### A crystal with the wanted minimum direct gap among films with (110) faces

The task here is to pick out, from 12 films with (110) faces, one with a minimum direct gap of 3.00 eV to within 0.10 eV. The minimum direct gap is calculated one crystal after another, using PBEsol in Quantum ESPRESSO 7.5. For each candidate, the mean nearest-neighbour distance from earlier calculations is as follows.

| candidate | crystal structure | film | mean nearest-neighbour distance (Å) |
|---|---|---|---|
| SiO2(110) | I-42d | 7.1 Å | 1.584 |
| BN(110) | – | 8 Å, B at the surface | 1.511 |
| AlP(110) | zinc blende | 5.8 Å | 2.341 |
| TiO2(110) | I4_1/amd | 8.0 Å | 1.825 |
| InAs(110) | zinc blende | 6.4 Å | 2.631 |
| ZnSe(110) | zinc blende | 8.0 Å | 2.392 |
| Sc3AlInN5(110) | I4mm | 4.4 Å | 2.083 |
| PbTe(110) | rock salt | 9.1 Å | 3.042 |
| SnPbTe2(110) | P4/mmm | 9.6 Å | 3.084 |
| CdSe(110) | zinc blende | 4.3 Å | 2.563 |
| ZrTiO4(110) | Pmc2_1 | 3.6 Å | 1.869 |
| BeO(110) | P4_2/mnm | 14.7 Å | 1.595 |

Past results on films with (110) faces point one way. A larger mean nearest-neighbour distance usually comes with a smaller minimum direct gap, and that helps decide what to try.

1. I started with Sc3AlInN5(110), which gives a minimum direct gap of 0.73 eV.
2. The result is below the target, so the next candidate should have a smaller mean nearest-neighbour distance. BN(110) has 1.511 Å and comes out at 2.98 eV.

This crystal fits the target of 3.00 eV. The search ends here.